The question is at which biaxial strain in the (0001) plane the minimum direct gap of SiSn3O8 (R-3) reaches 2.151 eV, within 0.020 eV. Calculations with LAK in VASP are used to answer it. Prior to these calculations, all structures had been relaxed using PBEsol. It should be recorded that runs were possible at -1, -0.5, 0, +0.5 and +1 % and at no other settings.

Starting at 0 %, the calculation yielded 2.318 eV.

The value exceeds the target, and one run alone does not indicate the direction. A second run at +1 % gave 2.156 eV.

The target is thus met within the tolerance, and the search concludes.